Among 10 crystals that contain nitrogen, I searched for one whose transverse speed of sound is 5.4 km/s to within 0.1 km/s. Each candidate was calculated separately with PBE in the unnamed plane-wave code. The table below gives the volume per atom of each candidate, taken from earlier calculations.

```json
[
  {"candidate": "AlGaIn2N4", "structure": "Pm", "volume per atom (Å³)": 13.432},
  {"candidate": "Si4GeSnN8", "structure": "Pm", "volume per atom (Å³)": 11.900},
  {"candidate": "Sc3In2N5", "structure": "I4/mmm", "volume per atom (Å³)": 12.121},
  {"candidate": "In2CN", "structure": "R-3m", "volume per atom (Å³)": 13.591},
  {"candidate": "Hf2GeN4", "structure": "I-42d", "volume per atom (Å³)": 13.018},
  {"candidate": "Sr2SiN2Cl2", "structure": "C2/m", "volume per atom (Å³)": 23.226},
  {"candidate": "Ga3AlN4", "structure": "Pm", "volume per atom (Å³)": 11.476},
  {"candidate": "ScGa2N3", "structure": "Cm", "volume per atom (Å³)": 12.698},
  {"candidate": "TiN", "structure": "rock salt", "volume per atom (Å³)": 9.574},
  {"candidate": "Ge3N4", "structure": "Fd-3m", "volume per atom (Å³)": 10.261}
]
```

Among crystals that contain nitrogen, earlier results indicate that a larger volume per atom usually comes with a lower transverse speed of sound. This tells me which candidate to try.

I started with Ga3AlN4 and obtained 4.5 km/s. The result is below the target. Next came TiN, with a smaller volume per atom of 9.574 Å³, which gave 5.9 km/s. Linear estimate: volume per atom of about 10.253 Å³. Nearest remaining candidate: Ge3N4, 10.261 Å³. Result: 5.0 km/s. The search closes without a match. Judging by the guiding rule and what I have computed so far, the volume per atom of the wanted crystal should be between 9.574 Å³ and 10.261 Å³. Among the candidates I have not yet tried, none lies in this window. The nearest value I obtained was Ge3N4's, at 5.0 km/s.